The question is which of 11 crystals with the rock-salt structure has a mean nearest-neighbour distance of 2.6321 Å, within 0.0400 Å. The mean nearest-neighbour distance was calculated for one candidate at a time, with PET-OMAD-S in UPET.

Below, the candidates are listed with their mean atomic mass, known in advance.

| candidate | mean atomic mass (u) |
|---|---|
| WC | 97.9 |
| SnC | 65.4 |
| AgSe | 93.4 |
| InSe | 96.9 |
| InTe | 121.2 |
| AlP | 29.0 |
| CsF | 76.0 |
| InSb | 118.3 |
| ZrN | 52.6 |
| CaTe | 83.8 |
| NbN | 53.5 |

Earlier results for crystals with the rock-salt structure show that those with a higher mean atomic mass mostly also have a larger mean nearest-neighbour distance, and this is used to guide the choice of candidates.

The calculation for NbN, the first candidate, gives 2.1896 Å. The value is too low. Moving to a higher mean atomic mass, the next candidate was CaTe, with 83.8 u, and it gave 3.1458 Å. Draw a straight line through the last two points. It reaches the target at a mean atomic mass of roughly 67.5 u. SnC, at 65.4 u, is the closest match left. It gives 2.3710 Å. A linear estimate from the last two points places the target near a mean atomic mass of 71.6 u. The closest remaining candidate is CsF, at 76.0 u, which yielded 2.9729 Å. I have to report that the search did not turn up the crystal. From the data collected so far, and following the selection rule, its mean atomic mass ought to lie between 65.4 u and 76.0 u. No candidate that has not yet been tried sits in that window. For reference, the closest result was 2.3710 Å for SnC.